# Tuning the Fermi velocity of YTe (WC type) by biaxial strain in the (0001) plane

The question is which biaxial strain in the (0001) plane brings the Fermi velocity of YTe (WC type) to 2.798 ×10⁵ m/s, within 0.005 ×10⁵ m/s. It is answered with SCAN in VASP. Values are available at 0, +0.75, +1.5 and +2.25 %. Other settings have no entries.

We start at 0 %. This gives 2.838 ×10⁵ m/s. The first run used a setting at one end of the range. Its result was too high. Only settings on one side are left. The next run uses +0.75 % and gives 2.801 ×10⁵ m/s. That is within the tolerance. In total the search took two runs.